A target electron affinity among films with (001) faces

The aim was to find, among 14 films with (001) faces, one whose electron affinity is 1.39 eV to within 0.10 eV, calculating candidates one after another with r2SCAN in GPAW. The band gap of every candidate is available from earlier calculations and is collected here.

\begin{tabular}{lrrr}
\hline
candidate & crystal structure & film & band gap (eV) \\
\hline
KNaTe(001) & Pnma & 18.5 Å & 2.406 \\
PbF2(001) & Pnma & 11.5 Å & 4.836 \\
MgHf2O5(001) & Cmcm & 15.5 Å & 4.228 \\
Al2Si2O7(001) & C2/c & 8.8 Å & 5.501 \\
Si(001) & diamond & 6.8 Å, H-capped & 1.927 \\
SrWO4(001) & I4\_1/a & 8.9 Å & 4.820 \\
ZnS(001) & P4\_2/mnm & 3.8 Å & 3.743 \\
CaMoO4(001) & I4\_1/a & 11.3 Å & 3.652 \\
InCl(001) & Cmcm & 13.4 Å & 1.956 \\
SiO2(001) & P4\_12\_12 & 8.9 Å & 4.395 \\
NaCl(001) & rock salt & 5.6 Å & 5.931 \\
MgH2(001) & rutile & 4.5 Å & 3.703 \\
BaWO4(001) & I4\_1/a & 12.5 Å & 4.997 \\
KSbS2(001) & C2/c & 11.7 Å & 1.650 \\
\hline
\end{tabular}

Among films with (001) faces, a larger band gap has mostly gone with a smaller electron affinity in earlier results, and this guides which candidate to try.

The first candidate is KSbS2(001), whose electron affinity comes out as 3.23 eV. Too high, so a larger band gap was needed next. SiO2(001), with a band gap of 4.395 eV, yields 3.95 eV. With SiO2(001) the value moved the wrong way, so the band gap is not the only factor at work, and we carried on with the remaining candidates. Since the result is too high, we chose NaCl(001), whose band gap is larger at 5.931 eV, and obtained 1.20 eV. A straight line through the last two results puts the target at a band gap of about 5.825 eV. Of the remaining candidates, Al2Si2O7(001) (5.501 eV) comes nearest, and it gives 1.47 eV. The result falls within the tolerance, so this is the crystal the search was looking for.